Task: find the biaxial strain in the (0001) plane that gives SiSnC2 (P3m1) a minimum optical phonon frequency of 161.79 cm⁻¹, within 0.50 cm⁻¹. The answer comes from MACE-MPA-0 calculations done in MACE 0.3.16. Runs can only be done at -2.25, -1.5, -0.75 and 0 %.

The search starts at −2.25 %. The result is 154.04 cm⁻¹. The result of the first run, taken at an end of the available settings, is too low. This leaves the settings on one side only. With −0.75 %, the calculation gives 161.77 cm⁻¹. This is within the tolerance, and the search ends after two runs.